Target transverse speed of sound: 1.466 km/s, within 0.070 km/s. Candidates: 12 crystals that contain tellurium. Calculated one by one, PBEsol, the unnamed code.

The table lists the volume per atom for each candidate. These values come from earlier calculations.

```
candidate           volume per atom (Å³)
Sr5TeSe4 (I4/m)                   31.012
Cd4TeSe3 (P3m1)                   29.582
TeSeO6 (R-3)                      10.600
MgCd2HgTe4 (I-4)                  34.035
Li2YSbTe4 (P2/m)                  27.490
Ag4TeSe5 (I4/m)                   20.873
Ru2TeSe3 (P2_1)                   18.378
ZnCdHgTe3 (Imm2)                  32.073
SnPbTe2 (Pmm2)                    32.298
Pb3TeSeS (P3m1)                   29.019
In4Te5S (Cm)                      33.911
Mg2ZnCd3Te6 (P31m)                32.824
```

For crystals that contain tellurium, a larger volume per atom mostly goes with a lower transverse speed of sound. That is from earlier results. We use it to pick the next candidate. Started with Ag4TeSe5. Got 1.818 km/s. The value is too high. With a larger volume per atom of 27.490 Å³, Li2YSbTe4 is next and gives 1.957 km/s. Li2YSbTe4 moved away from the target, against the rule of thumb. So volume per atom is not all that counts. Search continues. Over target, so larger volume per atom next. Candidate ZnCdHgTe3, volume per atom 32.073 Å³. Result: 1.587 km/s. Linear estimate for volume per atom: 33.572 Å³. In4Te5S is closest among those left, with 33.911 Å³. Value 1.487 km/s. This crystal is the one we wanted. Search done after four runs.